## Adjusting the pressure to obtain a given static permittivity in MgO (rock salt)

To find the pressure for which the static permittivity of MgO (rock salt) is 9.20 (within 0.10), I ran a series of PBE calculations in Quantum ESPRESSO. Only 0, 5, 10 and 20 GPa can be used as settings.

Starting at 20 GPa, I obtain 8.17. The value from the first run, taken at an end of the range, was too low. The settings left to try all lie on the same side of it. Of these, 5 GPa is next, with a result of 9.92. A linear estimate from the last two points gives about 11.2 GPa, so I chose the nearest available setting, 10 GPa. This yields 9.16. This falls within the tolerance, which ends the search after three runs.